Calculations with r2SCAN+rVV10 in VASP 6.6.1 were used to determine the pressure at which the lattice parameter c of Cr2SI2O (Pmm2) reaches 8.3797 Å, within 0.0200 Å. No settings other than 0, 1, 2 and 3 GPa were considered in the calculations.

A first run is made at 0 GPa. It gives 8.8572 Å. The next run used 2 GPa, which gave 8.5022 Å. This setting was chosen on the side indicated by physics, since pressure usually shortens the lattice parameters and the preceding value was too high. A linear estimate through the last two results gives about 2.7 GPa. The closest available setting, 3 GPa, is used next and yields 8.3804 Å. The deviation from the target is within the tolerance. The search was therefore closed.